The pressure at which the volume per atom of Ta3NbRu4 (I4/mmm) equals 15.795 Å³ within 0.050 Å³ is sought. Calculations are carried out with PBE in VASP 6.6.1. No setting other than 0, 4, 8, 12 and 16 GPa can be used in a run.

At 0 GPa, a value of 16.047 Å³ is obtained in the first run.

The next setting is 8 GPa, since the value so far is too high and pressure lowers the volume per atom. The run with 8 GPa returns 15.557 Å³.

The last two runs are joined by a straight line, which meets the target at roughly 4.1 GPa. A run at 4 GPa, the nearest available setting, yields 15.791 Å³.

The target is thereby met within the tolerance, so no further runs are made.